Matching a wanted band gap among crystals of space group P3m1

This section looks for one among 15 crystals of space group P3m1 with a band gap of 1.75 eV, within 0.10 eV. Candidates are calculated one at a time with PBEsol0 in the unnamed plane-wave code. The geometry of each crystal was relaxed beforehand, using PBEsol.

The candidates and their known values of mean atomic mass are shown below.

```
candidate   mean atomic mass (u)
Sc3Ga2InN6                    39
GaAlN2                        31
Si3GeO8                       24
ScInN2                        47
Cd2SeS                        84
Ga2AsP                        61
Cd4Hg2Se5S                   106
Cd2HgS3                       87
Sc3GaIn2N6                    43
ScGaN2                        36
Mg2SeS                        40
Ti2SiPbO8                     38
Pb2SeS                       131
GaInN2                        53
Cd4Hg2SeS5                    91
```

Earlier work on crystals of space group P3m1 gives a rule. A higher mean atomic mass mostly means a smaller band gap. The search follows this rule.

The first candidate is Cd2SeS. Its band gap comes out as 2.25 eV. The value is too high. So the search moves to a higher mean atomic mass. The next candidate is Cd4Hg2SeS5 (91 u), which gives 1.73 eV. The value is close enough to 1.75 eV. This crystal is therefore the answer.